## Finding the biaxial strain in the (0001) plane that gives Co2NiMo2Si4 (P3m1) a chosen strain normal to the plane

We want the biaxial strain in the (0001) plane at which Co2NiMo2Si4 (P3m1) has a strain normal to the plane of −2.18 %, give or take 0.20 %, and find it with PET-MAD-S 1.6 in UPET. Only the settings -3, -1.5, +1.5 and +3 % are available for runs.

The search begins with a run at −1.5 %, giving 1.13 %.

The current value is too high. It is known that a crystal that is stretched in a plane usually gets thinner across it, so +3 % is the sensible next step. The run at +3 % gives −2.18 %. The target is reached at +3 %, with a value of −2.18 %. The search took two runs.